Goal: a band gap of 1.86 eV, within 0.20 eV, among 15 crystals that contain strontium. One candidate per run, calculated with PBEsol in Quantum ESPRESSO 7.5. The formation energy of every candidate is known from earlier calculations and is listed below.

```
candidate      structure  formation energy (eV/atom)
Ba3SrNb2O9         P-3m1                      −2.997
KSrNbPO6           F-43m                      −2.378
BaSrTiSnO6          P4mm                      −2.765
SrB6               Pm-3m                      −0.447
SrHfSnPbO6        P4/mmm                      −2.447
BaSr3F8             R-3m                      −3.935
BaSrCr2O6          Fm-3m                      −2.434
SrLi2TaNbO7         I4mm                      −2.822
Sr2OsH6            Fm-3m                      −0.643
SrCaHf2O6          I-42m                      −3.459
Sr2TeSe             R-3m                      −1.900
Sr2ZrSnO6           Amm2                      −2.826
BaSr2Sn4PbO12     P4/mmm                      −2.077
SrTiGa2O6            R32                      −2.285
SrZn2P2            P-3m1                      −0.704
```

In earlier results on crystals that contain strontium, formation energies and band gaps mostly move in opposite directions, a higher formation energy going with a smaller band gap. The search relies on this.

The search starts with SrCaHf2O6, whose band gap comes out as 4.30 eV. The result lies above the target, so the search moves to a higher formation energy. BaSr2Sn4PbO12, at −2.077 eV/atom, gives 1.20 eV. Linear estimate: formation energy of about −2.371 eV/atom. Nearest remaining candidate: KSrNbPO6 (−2.378 eV/atom), giving 0.00 eV. The step to KSrNbPO6 led away from the target, which shows that formation energy is only a rough guide. The search proceeds. Since the value is too low, the next candidate is Ba3SrNb2O9, whose formation energy is lower (−2.997 eV/atom). Result: 3.02 eV. A straight line through the last two results puts the target at a formation energy of about −2.759 eV/atom. Of the remaining candidates, BaSrTiSnO6 comes nearest (−2.765 eV/atom) and gives 1.90 eV. The crystal therefore meets the target 1.86 eV, which completes the search.